Finding a crystal with a chosen mean nearest-neighbour distance among crystals that contain tin

Using PET-OMat-S in UPET, we calculate the mean nearest-neighbour distance of 10 crystals that contain tin one after the other until one of them comes within 0.040 Å of 2.887 Å. Each candidate's mean atomic mass is already available and is shown in the table.

| candidate | mean atomic mass (u) |
|---|---|
| Hg4SnTeSe4 (R3m) | 136 |
| SnC (I-4m2) | 65 |
| V2GeSn (Pmmm) | 73 |
| ZrHfNi2Sn2 (R3m) | 104 |
| Hf2Si2GeSnN8 (Pm) | 51 |
| CsSnI3 (P4/mbm) | 126 |
| Ge15Sn (P3m1) | 76 |
| Cu3Sn (Pmmn) | 77 |
| GeSnC2 (R3m) | 54 |
| GeSnSb2Te5 (Cm) | 119 |

Among crystals that contain tin, a higher mean atomic mass mostly goes with a larger mean nearest-neighbour distance, according to earlier results. This guided which candidate to try next.

1. We start with Cu3Sn, which gives 2.623 Å.
2. To bring the value up, we take ZrHfNi2Sn2, which has a higher mean atomic mass (104 u). This gives 2.640 Å.
3. Since the value is too low, the next choice is GeSnSb2Te5, with a higher mean atomic mass of 119 u. Its result is 2.894 Å.

This crystal therefore meets the requirement, which completes the search after three runs.